Calculations with PET-OMat-S in UPET are used to identify which of 16 crystals that contain silver reaches an elastic constant C11 of 204 GPa, within 9 GPa. The candidates are treated one at a time.

Each candidate's formation energy is known from earlier work of this kind and is shown in the following table.

<table>
<tr><th>candidate</th><th>structure</th><th>formation energy (eV/atom)</th></tr>
<tr><td>SrAg2BiP</td><td>I4mm</td><td>-0.34</td></tr>
<tr><td>Ti2Cu2Ag</td><td>R3m</td><td>0.10</td></tr>
<tr><td>Y2AlAg5</td><td>R-3m</td><td>-0.28</td></tr>
<tr><td>AgSn3</td><td>P-6m2</td><td>0.05</td></tr>
<tr><td>Co2Ag</td><td>I4/mmm</td><td>0.27</td></tr>
<tr><td>NiCu4Ag2</td><td>I4mm</td><td>0.06</td></tr>
<tr><td>Nb2AgRu3</td><td>R-3m</td><td>0.23</td></tr>
<tr><td>RbAgCl2</td><td>P-3m1</td><td>-1.27</td></tr>
<tr><td>Li6ZnAg</td><td>R-3m</td><td>-0.14</td></tr>
<tr><td>Mg6AgAu</td><td>P4/mmm</td><td>-0.22</td></tr>
<tr><td>AlCoAgPt</td><td>F-43m</td><td>-0.19</td></tr>
<tr><td>GaAgSi</td><td>half-Heusler</td><td>0.18</td></tr>
<tr><td>Cu3Ag</td><td>Cu3Au type</td><td>0.08</td></tr>
<tr><td>Li2Ag</td><td>P6/mmm</td><td>-0.18</td></tr>
<tr><td>CoAg2Sn</td><td>P4/nmm</td><td>0.09</td></tr>
<tr><td>CuAgPt</td><td>P3m1</td><td>-0.05</td></tr>
</table>

The choice of candidates is guided by a trend seen in earlier results for crystals that contain silver, in which a higher formation energy is mostly accompanied by a higher elastic constant C11.

For Ti2Cu2Ag, the first crystal examined, the result is 138 GPa. The result falls short of the target, and the search turns to a higher formation energy. The choice is Co2Ag, at 0.27 eV/atom, which yields 205 GPa. This crystal is therefore the one sought, and the search ends here.